In this example we had 11 elemental crystals and wanted to find one with an elastic constant C44 of 50.4 GPa, within 5.0 GPa. We calculated the elastic constant C44 with revPBE in SIESTA, one candidate at a time.

Earlier calculations had given us the volume per atom for each candidate. The table below lists them.

<table>
<tr><th>candidate</th><th>structure</th><th>volume per atom (Å³)</th></tr>
<tr><td>Al</td><td>hcp</td><td>16.488</td></tr>
<tr><td>Ba</td><td>bcc</td><td>58.180</td></tr>
<tr><td>W</td><td>bcc</td><td>16.386</td></tr>
<tr><td>Hg</td><td>I4/mmm</td><td>24.323</td></tr>
<tr><td>Mg</td><td>hcp</td><td>23.419</td></tr>
<tr><td>Ti</td><td>fcc</td><td>17.817</td></tr>
<tr><td>C</td><td>P6_3/mmc</td><td>5.839</td></tr>
<tr><td>Pt</td><td>fcc</td><td>15.787</td></tr>
<tr><td>Ni</td><td>fcc</td><td>11.145</td></tr>
<tr><td>Si</td><td>P6_3/mmc</td><td>20.868</td></tr>
<tr><td>Sn</td><td>I4/mmm</td><td>29.187</td></tr>
</table>

Among elemental crystals, a larger volume per atom had mostly gone together with a lower elastic constant C44 in earlier results. This pattern helped us decide which candidate to try. We began with C and obtained an elastic constant C44 of 443.0 GPa. This was too high, so next we chose a crystal with a larger volume per atom: Ba, whose volume per atom is 58.180 Å³. It gave 17.7 GPa. The last value was too low, so we looked for a smaller volume per atom. With 24.323 Å³, Hg fit, and it gave 1.0 GPa. With Hg the value went the wrong way, even though the rule of thumb said otherwise. The volume per atom was clearly not the only factor. We kept searching. We were below the target. Following the rule of thumb, we tried Ti, whose volume per atom of 17.817 Å³ is smaller. The result was 60.5 GPa. The last two results defined a straight line, which met the target at a volume per atom of about 18.921 Å³. We chose Si (20.868 Å³) as the closest match and obtained 50.2 GPa. This was the crystal we had been looking for, so the search stopped here.